Matching a required formation energy within crystals that contain nickel

Among 10 crystals that contain nickel, one with a formation energy of -0.457 eV/atom, within 0.020 eV/atom, is sought. Calculations use PBEsol in VASP, one candidate per run.

Candidate mean nearest-neighbour distances from earlier calculations are tabulated below.

| candidate | structure | mean nearest-neighbour distance (Å) |
|---|---|---|
| Ga4Ni3Pt | Cmmm | 2.516 |
| CrNi5 | Cmmm | 2.434 |
| Ni3Ag3Sn2 | Pmm2 | 2.706 |
| InNiSn | P3m1 | 2.586 |
| NiTe2 | CdI2 type | 2.563 |
| Mg2FeNiF8 | Immm | 1.991 |
| InNiAuPd | P3m1 | 2.644 |
| In2Ni2Cu | P3m1 | 2.475 |
| NiCuSe2 | P3m1 | 2.321 |
| Co2Ni3Pt3 | P4mm | 2.505 |

Guide for crystals that contain nickel: a larger mean nearest-neighbour distance mostly means a higher formation energy, according to earlier results. Ni3Ag3Sn2 is calculated first. Its formation energy is 0.021 eV/atom. The last value is too high. Moving to a smaller mean nearest-neighbour distance, the next candidate is InNiSn, with 2.586 Å. It gives -0.036 eV/atom. Since the value exceeds the target, In2Ni2Cu is chosen next for its smaller mean nearest-neighbour distance of 2.475 Å. Result: -0.072 eV/atom. The result is above the target, so the next candidate has a smaller mean nearest-neighbour distance: NiCuSe2, at 2.321 Å. It gives -0.168 eV/atom. To bring the value down, a crystal with a smaller mean nearest-neighbour distance is taken: Mg2FeNiF8, at 1.991 Å. Its result is -2.652 eV/atom. After five runs, the search ends with no crystal found. On the evidence and the guiding rule, the required mean nearest-neighbour distance lies between 1.991 Å and 2.321 Å, and no remaining candidate has a mean nearest-neighbour distance in that range. The nearest value obtained was that of NiCuSe2, -0.168 eV/atom.